For TiO2 (P4_2/mnm), runs with PBE+U+D3(BJ) in the unnamed plane-wave code search for the share of Ti replaced by Hf that brings the volume per atom to 12.09 Å³, within 0.10 Å³. Sampling is restricted to 0, 25, 50, 75 and 100 %, with nothing in between.

First run: 50 %, giving 11.63 Å³.

Since the value is too low and a single run cannot tell the direction, 75 % is tried next, giving 12.15 Å³.

This falls within the tolerance, so the search for 12.09 Å³ ends with two runs.